### Which of the films with (100) faces has the wanted work function

The task is to find, among 11 films with (100) faces, a crystal whose work function is 4.566 eV to within 0.050 eV. The work function is computed with PBE in CP2K, one crystal after another.

From earlier calculations we have the following values of mean nearest-neighbour distance for the candidates.

```json
[
  {"candidate": "Nb2WMo2(100)", "crystal structure": "–", "film": "13 Å, W at the surface", "mean nearest-neighbour distance (Å)": 2.659},
  {"candidate": "NbW(100)", "crystal structure": "–", "film": "10 Å, Nb at the surface", "mean nearest-neighbour distance (Å)": 2.714},
  {"candidate": "Ni2Sb3As(100)", "crystal structure": "–", "film": "10 Å, As at the surface", "mean nearest-neighbour distance (Å)": 2.447},
  {"candidate": "SrNi2Ge2(100)", "crystal structure": "I4/mmm", "film": "4.2 Å", "mean nearest-neighbour distance (Å)": 2.464},
  {"candidate": "TiPt(100)", "crystal structure": "–", "film": "9 Å, Pt at the surface", "mean nearest-neighbour distance (Å)": 2.680},
  {"candidate": "PdPtSi(100)", "crystal structure": "I-4m2", "film": "4.0 Å", "mean nearest-neighbour distance (Å)": 2.439},
  {"candidate": "HfCo2Si2(100)", "crystal structure": "I4/mmm", "film": "7.4 Å", "mean nearest-neighbour distance (Å)": 2.338},
  {"candidate": "WSiGe(100)", "crystal structure": "C2/m", "film": "16.0 Å", "mean nearest-neighbour distance (Å)": 2.634},
  {"candidate": "TiIrSi2(100)", "crystal structure": "Pmn2_1", "film": "7.9 Å", "mean nearest-neighbour distance (Å)": 2.451},
  {"candidate": "PdSn2Pb2(100)", "crystal structure": "P2/c", "film": "12.0 Å", "mean nearest-neighbour distance (Å)": 2.868},
  {"candidate": "HfV3(100)", "crystal structure": "Cmmm", "film": "9.2 Å", "mean nearest-neighbour distance (Å)": 2.465}
]
```

Previous results for films with (100) faces indicate that the work function is mostly smaller when the mean nearest-neighbour distance is larger. That helps us choose among the candidates.

For TiPt(100), the first crystal we calculate, the work function is 4.307 eV.

With the value too low, the next choice is WSiGe(100), which has a smaller mean nearest-neighbour distance of 2.634 Å and gives 4.477 eV.

As the value falls short of the target, the next candidate is chosen with a smaller mean nearest-neighbour distance. This is HfV3(100) (2.465 Å), which yields 3.291 eV.

This is a step in the wrong direction: HfV3(100) moved away from the target even though the mean nearest-neighbour distance suggested otherwise. We carry on. With the value too low, the next choice is HfCo2Si2(100), which has a smaller mean nearest-neighbour distance of 2.338 Å and gives 4.588 eV.

We have found the crystal we were looking for, after four runs.